We want the share of Pb replaced by Sb at which PbTe (rock salt) has a lattice parameter a of 6.443 Å, give or take 0.003 Å. I used PBEsol in VASP to find it. I can only run it at 0, 6.25, 12.5 and 25 %.

Starting at 25 %, I got 6.392 Å.
My first run sat at the very end of the available settings. Its value came out too low. So the search can only move in one direction. I ran 12.5 % next. The result is 6.422 Å.
A straight line through the last two runs reaches the target at about 3.7 %. The nearest available setting is 6.25 %, which gives 6.431 Å.
The direction was right, the distance too short. The next run, at 0 %, gives 6.444 Å.
That is within the tolerance, so the search stops here.

Below are all the runs I just described, in the order they were made.

```
share replaced (%)  a (Å)
25                  6.392
12.5                6.422
6.25                6.431
0                   6.444
```